The question is this. At which pressure does the volume per atom of NaAgHgO2 (I4mm) reach 14.818 Å³, within 0.070 Å³? We answer it with calculations using PBEsol in Quantum ESPRESSO. Not every setting can be computed. The runs are limited to 0, 2.5, 5 and 7.5 GPa.

The search begins at 7.5 GPa, and this run gives 13.962 Å³. Here the result is too low. Since pressure lowers the volume per atom, we can tell where to look rather than guess. The next run uses 5 GPa, and it yields 14.334 Å³. A straight line through the last two runs reaches the target at about 1.7 GPa. The nearest available setting is 2.5 GPa, which gives 14.773 Å³. We are now within the tolerance, and the search is complete.

The following table sums up the runs. They are listed in the same order as they were performed.

```
pressure (GPa)	volume per atom (Å³)
7.5	13.962
5	14.334
2.5	14.773
```